For SiC (zinc blende), I want to know at which shear strain between [001] and [110] the band gap equals 1.487 eV to within 0.010 eV. I run CP2K with PBE at a series of settings to find out. I can only run calculations at the following settings: 0, +1.5, +3 and +4.5 %.

At 0 % I get 1.564 eV.

Since the first value, taken at one end of the available settings, was too high, the remaining candidates all lie on a single side. Next comes +3 %, and it gives 1.395 eV.

The linear estimate from the last two runs is about +1.4 %. At +1.5 %, the nearest setting I can use, the result is 1.487 eV.

That is close enough to the target of 1.487 eV, and the search ends here.